## Target density: a search among crystals that contain carbon

The question is which of 13 crystals that contain carbon has a density of 11.68 g/cm³, within 0.30 g/cm³. We calculate the density one candidate at a time with PET-OMat-S in UPET. We already have the mean atomic mass for all candidates, as shown in the table.

| candidate | structure | mean atomic mass (u) |
|---|---|---|
| Zr2In2CN3 | P4/mmm | 58.3 |
| IrCo3C | Pm-3m | 76.2 |
| TiTaC2 | P-6m2 | 63.2 |
| Ta2Nb2C3N | P3m1 | 74.7 |
| ZrSi3Ge2C2 | Pm | 43.1 |
| HfTaC2 | P4/mmm | 95.9 |
| Ta2NbCN2 | P3m1 | 82.5 |
| Ta2NbC3 | P-3m1 | 81.8 |
| BaV2C2 | P4mm | 52.6 |
| Ge2Sn3C9 | R3m | 43.5 |
| TaNbWC3 | P-6 | 82.3 |
| YAg2B2C | I4/mmm | 56.4 |
| YH3C3O6 | R3m | 17.2 |

Earlier work on crystals that contain carbon gives a useful rule of thumb: higher mean atomic mass, mostly higher density. That is what steers the next pick. Our first run is on ZrSi3Ge2C2, which gives 4.66 g/cm³. Too low. Next is Ta2NbCN2, whose mean atomic mass is higher at 82.5 u, and it gives 12.23 g/cm³. The straight line through the two most recent results hits the target at about 79.6 u in mean atomic mass. Nearest remaining is Ta2NbC3, at 81.8 u, giving 12.02 g/cm³. That is too high, so we move to a crystal with a lower mean atomic mass: IrCo3C, at 76.2 u. It gives 11.73 g/cm³. This is the crystal we were looking for, so the search stops after four runs.